Here we look for a crystal with an ionisation energy of 5.85 eV, within 0.10 eV, among 14 films that contain magnesium. One candidate at a time is calculated with HSE06 using the unnamed plane-wave code. The table below collects the band gap for all candidates, known from earlier calculations.

<table>
<tr><th>candidate</th><th>crystal structure</th><th>film</th><th>band gap (eV)</th></tr>
<tr><td>MgHgS2(010)</td><td>Cm</td><td>4.1 Å</td><td>3.140</td></tr>
<tr><td>Sr2MgSb2(100)</td><td>Cmc2_1</td><td>7.1 Å</td><td>0.760</td></tr>
<tr><td>MgGeO3(10-11)</td><td>R-3</td><td>16.4 Å</td><td>4.341</td></tr>
<tr><td>BaMg2As2(11-20)</td><td>P-3m1</td><td>11.2 Å</td><td>1.666</td></tr>
<tr><td>MgZn2P2(11-20)</td><td>P-3m1</td><td>7.8 Å</td><td>1.625</td></tr>
<tr><td>MgSiO3(110)</td><td>Cmcm</td><td>10.3 Å</td><td>5.138</td></tr>
<tr><td>Mg2SbN3(110)</td><td>Cmc2_1</td><td>10.2 Å</td><td>2.362</td></tr>
<tr><td>MgHgTe2(110)</td><td>I-42d</td><td>13.7 Å</td><td>2.013</td></tr>
<tr><td>La2MgMnO6(11-20)</td><td>R-3</td><td>8.2 Å</td><td>3.123</td></tr>
<tr><td>MgZnTe2(110)</td><td>I-42d</td><td>15.5 Å</td><td>2.887</td></tr>
<tr><td>Mg2Zn3TeSe4(11-20)</td><td>R3m</td><td>4.1 Å</td><td>3.419</td></tr>
<tr><td>MgAg2GeTe4(100)</td><td>I-42m</td><td>15.8 Å</td><td>0.786</td></tr>
<tr><td>Mg2ZnCd2S5(100)</td><td>Imm2</td><td>6.0 Å</td><td>3.147</td></tr>
<tr><td>Mg3N2(10-10)</td><td>P6_3/mmc</td><td>6.0 Å</td><td>1.368</td></tr>
</table>

Since earlier results for films that contain magnesium show that a larger band gap mostly comes with a higher ionisation energy, the band gap gives us a hint about where to look. The first candidate is BaMg2As2(11-20), and its ionisation energy comes out as 4.33 eV. Because the result is too low, we choose Mg2ZnCd2S5(100), whose band gap of 3.147 eV is larger. Its result is 6.56 eV. A straight line through the last two results puts the target at a band gap of about 2.675 eV. Among the crystals left, MgZnTe2(110) comes nearest (2.887 eV), and it gives 6.02 eV. Because the result is too high, we choose Mg2SbN3(110), whose band gap of 2.362 eV is smaller. Its result is 6.15 eV. The result for Mg2SbN3(110) moved away from the target, against the rule of thumb. So band gap is not all that counts, and the search continues. Because the result is too high, we choose MgHgTe2(110), whose band gap of 2.013 eV is smaller. Its result is 5.83 eV. Here we have found the crystal we wanted, after five runs.